The task is to find the biaxial strain in the (0001) plane at which Ga8Se5S3 (P3m1) has a minimum direct gap of 1.94 eV, within 0.06 eV. Calculations with GLLB-SC, run in GPAW, provide the answer. The structures themselves come from an earlier relaxation with r2SCAN+D3(BJ). The available runs cover -1, 0, +1 and +2 % and nothing in between.

The first run, at 0 %, gives 2.12 eV. The result lies above the target, and one run cannot tell whether to raise or lower the setting. A second run at +2 % probes this and gives 1.55 eV. A straight line through the last two runs reaches the target at about +0.6 %. The nearest available setting is +1 %, which gives 1.83 eV. Between 0 % and +1 %, neighbours among the available settings, the results bracket the target of 1.94 eV without either landing inside the tolerance. +1 % comes closest, at 1.83 eV. Linear interpolation places the target at about +0.6 %.